Among 12 crystals that contain tantalum, which reaches a bulk modulus of 135.1 GPa to within 4.0 GPa? UPET calculations with PET-MAD-S 1.6, one candidate at a time, will tell. The candidates and their formation energies, as obtained in earlier calculations:

| candidate | structure | formation energy (eV/atom) |
|---|---|---|
| HfTaSi | Pnma | -0.742 |
| TiTa2VC2 | Pm | -0.703 |
| TaPd8 | I4/mmm | -0.344 |
| TiTaSi2Ge2 | C2 | -0.395 |
| TaAsP | Cm | -0.623 |
| Ta5Nb | P2/m | -0.002 |
| Ta2Ga3 | P4/m | -0.209 |
| TaNbGa6 | C2/m | -0.281 |
| TaWGe4 | P4/mmm | 0.011 |
| TaNb3Bi4 | Pmm2 | 0.269 |
| TaAl5 | P-3m1 | -0.039 |
| Ta3MoC2 | P3m1 | -0.571 |

Guide for the choice: in earlier results for crystals that contain tantalum, the bulk modulus was mostly lower where the formation energy was higher.

We start with Ta5Nb and obtain 130.4 GPa.

Since that is too low, TaAl5, with a lower formation energy of -0.039 eV/atom, is next. Result: 113.9 GPa.

The result for TaAl5 moved away from the target, against the rule of thumb, so the formation energy is not all that matters. Since that is too low, Ta2Ga3, with a lower formation energy of -0.209 eV/atom, is next. Result: 135.9 GPa.

The crystal fits the target 135.1 GPa. The search is finished.